The question addressed is at which pressure the volume per atom of CoPdRu2Si8 (R3m) reaches 14.32 Å³, within 0.04 Å³. This is answered by PET-OMat-S calculations in UPET. Only the settings 0, 3, 6 and 9 GPa are available for the runs.

A first run was made at 0 GPa, giving 14.84 Å³.

Because pressure lowers the volume per atom, a value that is too high indicates on which side the next setting should lie. The run is therefore made with 6 GPa. It gives 14.30 Å³.

This agrees with the target of 14.32 Å³ within the tolerance. The search is therefore completed, after two runs.